### The share of Se replaced by Te at which CaSe (rock salt) reaches a given density

At what share of Se replaced by Te does the density of CaSe (rock salt) come to 4.128 g/cm³, within 0.030 g/cm³? This is answered by calculations with PET-OMat-S, carried out in UPET 0.3.1. The data set contains runs for 0, 25, 50, 75 and 100 %, and for no other settings.

At 25 %, the first calculation gives 3.864 g/cm³.

This is too low. With one run it is not yet clear which way to go, so a second run is made at 75 %. It gives 4.122 g/cm³.

This is within the tolerance, and the search ends after two runs.